### Selecting from crystals of space group P3m1 by effective hole mass

The effective hole mass should be 0.815 mₑ, within 0.020 mₑ. Candidates: 9 crystals of space group P3m1, calculated in turn with LDA in CP2K. Earlier calculations give the band gap of each candidate:

| candidate | band gap (eV) |
|---|---|
| Ti2Si3C5 | 1.1 |
| Si11Ge | 0.5 |
| AlGa2P3 | 1.4 |
| Zn6Te2Se3S | 0.3 |
| SiPbC2 | 0.7 |
| Al4SbAs3 | 0.7 |
| YAlN2 | 1.9 |
| MgZn3O4 | 1.1 |
| Mg4TeSe3 | 1.4 |

Earlier results for crystals of space group P3m1 show that those with a larger band gap mostly have a larger effective hole mass. This guides the choice of the next candidate.

First candidate: Si11Ge, effective hole mass 0.217 mₑ.

Below target. Next is Ti2Si3C5, with a larger band gap of 1.1 eV: 0.801 mₑ.

The result is close enough to 0.815 mₑ, and the search ends with this crystal.